## Finding the biaxial strain in the (0001) plane that gives Zn2SeS (P3m1) a target volume per atom

To find the biaxial strain in the (0001) plane that brings the volume per atom of Zn2SeS (P3m1) to 20.38 Å³ (within 0.02 Å³), I ran a series of PBEsol calculations with VASP 6.6.1. You can't pick an arbitrary value here. Runs are possible only at -1.5, -1, -0.5 and 0 %.

The run at 0 % is the starting point, and it yields 20.80 Å³.

The value so far is too high. Since stretching a crystal usually gives it more volume, the next setting to try is -1 %, and that gives 20.51 Å³.

A linear estimate from the last two runs says about -1.45 %. So the next run is at -1.5 %, the nearest available, giving 20.37 Å³.

The result is within the tolerance around the target, which ends the search after three runs.